This section locates the strain along [1-100] under uniaxial stress at which the calculated transverse strain of NiPtTe2 (P-3m1) equals 0.415 %, within 0.060 %. All runs use PET-OMat-S in UPET. The accessible settings are restricted to -1.5, -0.75, +0.75 and +1.5 %.

The first run, at +0.75 %, gives -0.275 %.

-0.75 % is chosen next because the value is too low and a crystal that is stretched in one direction usually shrinks across it. This run gives 0.291 %.

The last step went in the right direction but not far enough, so -1.5 % is next. It gives 0.584 %.

Between the neighbouring settings -1.5 % and -0.75 %, the results enclose the target of 0.415 % without either falling inside the tolerance. The best available value is 0.291 %, obtained with -0.75 %. Interpolating linearly, the target would be reached at about -1.07 %.

For reference, each run is listed below in order of execution.

\begin{tabular}{lr}
\hline
strain (\%) & transverse strain (\%) \\
\hline
0.75 & -0.275 \\
-0.75 & 0.291 \\
-1.5 & 0.584 \\
\hline
\end{tabular}